Among 12 crystals that contain tantalum, is there one whose formation energy comes to -0.7222 eV/atom, within 0.0400 eV/atom? The formation energy of each candidate is worked out in turn, using PBEsol in GPAW 26.7.0. Here are the candidates alongside their mean nearest-neighbour distance, as found in earlier calculations.

<table>
<tr><th>candidate</th><th>mean nearest-neighbour distance (Å)</th></tr>
<tr><td>TaNb2N3 (P-6m2)</td><td>2.212</td></tr>
<tr><td>TiTaGe2 (Pmm2)</td><td>2.706</td></tr>
<tr><td>TaWSi3Ge (Cm)</td><td>2.636</td></tr>
<tr><td>TaNbN2 (P3m1)</td><td>1.968</td></tr>
<tr><td>TaCuAg2Se4 (P-42m)</td><td>2.461</td></tr>
<tr><td>Ta5AlC6 (P-3m1)</td><td>2.205</td></tr>
<tr><td>TiTa (CsCl type)</td><td>2.799</td></tr>
<tr><td>TaAlCo (Cmmm)</td><td>2.654</td></tr>
<tr><td>HfTa2C3 (I4/mmm)</td><td>2.227</td></tr>
<tr><td>Ta3As2P (Imm2)</td><td>2.546</td></tr>
<tr><td>TaNb2P3 (C2)</td><td>2.515</td></tr>
<tr><td>TaAl7CuW2 (Cm)</td><td>2.629</td></tr>
</table>

The choice is guided by what earlier results show for crystals that contain tantalum: those with a larger mean nearest-neighbour distance mostly also have a higher formation energy. The search opens with TaNb2N3, and the result is -1.3184 eV/atom. That is too low, so the next candidate should have a larger mean nearest-neighbour distance: Ta3As2P, with 2.546 Å. It gives -0.7409 eV/atom. That settles it: this is the crystal that meets the target of -0.7222 eV/atom.